## Biaxial strain in the (001) plane required for a target minimum direct gap in SiO2 (rutile)

At which biaxial strain in the (001) plane does SiO2 (rutile) have a minimum direct gap of 5.65 eV, within 0.04 eV? This is determined with WC calculations in GPAW. Only the following settings are available for runs: -3, -2, -1 and 0 %.

A first calculation at 0 % yields 5.19 eV. The opening run at the end of the available range fell short of the target. With one side excluded, -2 % is tried next. It gives 5.54 eV.

A straight line through the last two runs reaches the target near -2.6 %. The nearest available setting, -3 %, gives 5.72 eV. Look at -3 % and -2 %. No other setting lies between them. The target of 5.65 eV falls between their results. But both results miss the tolerance. So the search ends with -3 % as the closest, at 5.72 eV. Drawing a straight line between the two results gives about -2.6 %.

The following table summarizes each run in the sequence in which it was carried out.

| strain (%) | minimum direct gap (eV) |
|---|---|
| 0 | 5.19 |
| -2 | 5.54 |
| -3 | 5.72 |